Searching crystals that contain sulfur for a target effective electron mass

I ask which of 11 crystals that contain sulfur has an effective electron mass of 0.512 mₑ, within 0.020 mₑ, and calculate the effective electron mass one candidate at a time with LDA in SIESTA. The structures used here had been relaxed beforehand with PBE+D3(BJ), a different method. For each candidate, earlier calculations provide the minimum direct gap, which I list below.

```
candidate    structure  minimum direct gap (eV)
Ga2SeS            P3m1                    0.889
AlGaIn2Se3S       P3m1                    0.494
GaInSeS            R3m                    0.567
Sn4SeS7           P3m1                    1.079
Sn4Se3S5          P3m1                    0.865
Al4Se3S           P3m1                    2.098
ZrHfSeS3          P3m1                    1.031
W4Se5S3           P3m1                    1.343
W2TeS3            Imm2                    0.801
Mo4Te3Se2S3         Pm                    0.926
In4TeSeS2           Cm                    0.337
```

I guide the selection by a trend seen in earlier results for crystals that contain sulfur: a larger minimum direct gap mostly comes with a larger effective electron mass.

1. AlGaIn2Se3S is calculated first and gives 0.110 mₑ.
2. The result falls short of the target. I therefore choose W4Se5S3, whose minimum direct gap is larger at 1.343 eV, and obtain 0.504 mₑ.

The value agrees with 0.512 mₑ within the tolerance, so this crystal is the answer to the search.